This entry determines the share of Sn replaced by Pb at which LaSnO (P4/nmm) attains a mean nearest-neighbour distance of 2.635 Å, within a tolerance of 0.002 Å. The calculations use r2SCAN and were run in the unnamed plane-wave code. Only the settings 0, 25, 50, 75 and 100 % are accessible to calculation.

At 0 %, the starting point, the result is 2.625 Å. A value that is too low at the extreme setting used first confines the search to one side. Accordingly, the next run is made at 25 % and gives 2.634 Å. The result is thus close enough to the target, and the search is complete after two runs.